The task is to find which of 11 films with (100) faces that contain oxygen has an electron affinity of 3.08 eV, within 0.07 eV. The electron affinity is calculated for one candidate at a time, with PBE in GPAW. The crystal structures were relaxed beforehand with PBEsol.

Earlier calculations give the band gap of each candidate. The table lists them.

| candidate | crystal structure | film | band gap (eV) |
|---|---|---|---|
| CdSO4(100) | Pmn2_1 | 13.0 Å | 2.92 |
| SiO2(100) | P4_12_12 | 5.0 Å | 5.78 |
| GaInO3(100) | C2/m | 6.4 Å | 1.96 |
| TaPO5(100) | – | 10 Å, O at the surface | 2.33 |
| AlPO4(100) | I-4 | 7.6 Å | 3.72 |
| VSbO4(100) | I-4m2 | 3.9 Å | 2.44 |
| GeO2(100) | P4_12_12 | 9.9 Å | 3.29 |
| NbNO(100) | I4_1md | 3.9 Å | 1.88 |
| AlGaO3(100) | C2/m | 17.7 Å | 3.29 |
| HfO2(100) | – | 10 Å, O at the surface | 4.05 |
| HfTiO4(100) | Pmma | 7.8 Å | 2.45 |

Among films with (100) faces that contain oxygen, a larger band gap mostly goes with a smaller electron affinity. Earlier results show this. The choice of candidate follows from it. First candidate: GeO2(100). The calculation gives 4.95 eV. The result is above the target. So a crystal with a larger band gap comes next: HfO2(100), at 4.05 eV. It yields 3.12 eV. HfO2(100) gives 3.12 eV. That meets the target of 3.08 eV. The search took two runs.